Here the question was which of 16 crystals that contain thallium reaches a density of 6.61 g/cm³, to within 0.10 g/cm³. The candidates were done one after another with PBEsol in GPAW. The table below gives the mean atomic mass of each candidate, which was known in advance.

```json
[
  {"candidate": "LiTl2BiCl6", "structure": "P4/mmm", "mean atomic mass (u)": 84},
  {"candidate": "CsTiTlF6", "structure": "P3m1", "mean atomic mass (u)": 55},
  {"candidate": "Tl4Au6S5", "structure": "P31m", "mean atomic mass (u)": 144},
  {"candidate": "GaTlAs2", "structure": "P4/mmm", "mean atomic mass (u)": 106},
  {"candidate": "TaTlCu2S4", "structure": "Ama2", "mean atomic mass (u)": 80},
  {"candidate": "NaTl", "structure": "Fd-3m", "mean atomic mass (u)": 114},
  {"candidate": "AlTlAsP", "structure": "P3m1", "mean atomic mass (u)": 84},
  {"candidate": "Rb2TlSbCl6", "structure": "Fm-3m", "mean atomic mass (u)": 71},
  {"candidate": "Tl2SnSe3", "structure": "P-1", "mean atomic mass (u)": 127},
  {"candidate": "TlAgSn2P4", "structure": "I-4", "mean atomic mass (u)": 84},
  {"candidate": "TlPF6", "structure": "R-3m", "mean atomic mass (u)": 44},
  {"candidate": "Tl2HgBiF6", "structure": "Fm-3m", "mean atomic mass (u)": 93},
  {"candidate": "NaTlO2", "structure": "R-3m", "mean atomic mass (u)": 65},
  {"candidate": "Cs2Tl2I3Cl3", "structure": "R3m", "mean atomic mass (u)": 116},
  {"candidate": "TlPbBr3", "structure": "Pnma", "mean atomic mass (u)": 130},
  {"candidate": "InTl2Cl3", "structure": "Cmmm", "mean atomic mass (u)": 105}
]
```

Earlier results for crystals that contain thallium show that those with a higher mean atomic mass mostly have a higher density. That gives a sensible way to choose which candidate to try.

For the first run I took AlTlAsP, and the result is 5.64 g/cm³. Since the value falls short, the next candidate is InTl2Cl3, whose mean atomic mass of 105 u is higher. The result is 6.64 g/cm³. This crystal is the answer, since its result is within the tolerance of the target.